**Progress on adjusting biaxial strain in the (100) plane to bring the density of Zn2Al3InO8 (Cm) to a target value**

At which biaxial strain in the (100) plane does Zn2Al3InO8 (Cm) reach a density of 5.295 g/cm³, within 0.020 g/cm³? We settle this with MACE-MPA-0 calculations done in MACE 0.3.16. The available settings are -4.5, -3, -1.5 and 0 %, and any answer must come from this list.

Our first calculation was done at 0 %. It gives 4.988 g/cm³. Our current value was too low. Physics helps here: stretching a crystal usually lowers its density. That fixes the side of the next setting, -3 %, and the run there gave 5.186 g/cm³.

A linear estimate from the two most recent runs gives about -4.7 %. The nearest available setting is -4.5 %, which yields 5.293 g/cm³. That meets the target of 5.295 g/cm³ within the tolerance, which ends the search after three runs.